### Matching a target formation energy within a set of crystals of space group Imm2 that contain nitrogen

Here we search among 10 crystals of space group Imm2 that contain nitrogen for a crystal with a formation energy of -0.949 eV/atom, give or take 0.030 eV/atom. Each candidate is calculated separately with PBE+D3(BJ) in the unnamed code. Before we start, it helps to look at what earlier calculations tell us. The following table gives the volume per atom for each candidate.

| candidate | volume per atom (Å³) |
|---|---|
| InB3P2N2 | 14.286 |
| Al4B4P5N3 | 14.006 |
| Al2B2PN3 | 11.585 |
| Ga3AlN4 | 13.068 |
| AlBN2 | 9.601 |
| Al2B2P3N | 15.450 |
| AlIn3N4 | 14.104 |
| AlB3P2N2 | 14.043 |
| GaB3P2N2 | 14.234 |
| InB3N4 | 11.468 |

For crystals of space group Imm2 that contain nitrogen, earlier results suggest that a larger volume per atom usually goes together with a higher formation energy. This gives us a useful hint about which candidate to try next.

1. We begin with AlIn3N4, whose formation energy comes out as 0.086 eV/atom.
2. Since the result is too high, the next candidate should have a smaller volume per atom. AlBN2, at 9.601 Å³, gives -0.940 eV/atom.

This crystal therefore meets the target of -0.949 eV/atom within the tolerance, and the search stops after two runs.